Which of 9 crystals of four elements has a minimum direct gap of 2.43 eV within 0.09 eV? To answer this, candidates were calculated one after another using PBEsol as implemented in Quantum ESPRESSO 7.5. Prior to these calculations, the geometries were optimised with r2SCAN.

The candidates and their known mean atomic mass are as follows.

| candidate | mean atomic mass (u) |
|---|---|
| ZrSnPb2O6 (Pmm2) | 72.0 |
| YMg2NbO6 (Cc) | 32.6 |
| HgPb3Se2S2 (Cm) | 130.5 |
| Zn2CdHgS4 (Cm) | 71.5 |
| KSn2BiO6 (Fm-3m) | 58.1 |
| MgSiSnO5 (Amm2) | 31.4 |
| ZrSnPb2O6 (Fm-3m) | 72.0 |
| YTaPb2O6 (Pmm2) | 78.0 |
| LaYSc2O6 (P-3m1) | 41.4 |

For crystals of four elements, earlier calculations indicate that the minimum direct gap is mostly smaller where the mean atomic mass is higher. This relation informed the order in which candidates were examined. The calculation for ZrSnPb2O6 (Pmm2), the first candidate, gives 2.72 eV. This is too high, so a crystal with a higher mean atomic mass was chosen next: YTaPb2O6, with a mean atomic mass of 78.0 u. It gives 2.52 eV. The search thus ends with this crystal, whose value agrees with the target of 2.43 eV within the tolerance.